This section describes how I searched for the biaxial strain in the (100) plane at which the density of Ga2CdTe4 (I-4) equals 5.847 g/cm³ within 0.010 g/cm³, with calculations at the PBEsol level in VASP 6.6.1. Only -2, -1, 0, +1 and +2 % can be used as settings.

I started at 0 %, which gives 5.763 g/cm³. The value so far is too low. Since stretching a crystal usually lowers its density, I moved to -1 %, which gave 5.823 g/cm³. The change was in the right direction but too small. Going further, to -2 %, gives 5.884 g/cm³. Since the target of 5.847 g/cm³ lies between the results of the adjacent settings -2 % and -1 %, and neither is within the tolerance, the search stops here without a match. I take -1 % as the closest setting (5.823 g/cm³). A linear estimate puts the target at about -1.4 %.